## Finding the thickness of a film with (0001) faces that gives AlN (P6_3/mmc) its target electron affinity

This part of the work searches over thickness of a film with (0001) faces for AlN (P6_3/mmc) until its electron affinity matches 2.060 eV to within 0.010 eV, using PBE calculations in VASP. Runs are only possible at 6.3, 8.4, 10.5 and 12.6 Å.

First up is the run at 6.3 Å, which gives 2.230 eV. A value that is too high from the very end of the range narrows things down to one side. Our next run therefore used 10.5 Å, and it returned 2.057 eV. With that inside the tolerance, we can stop. The search used two runs altogether.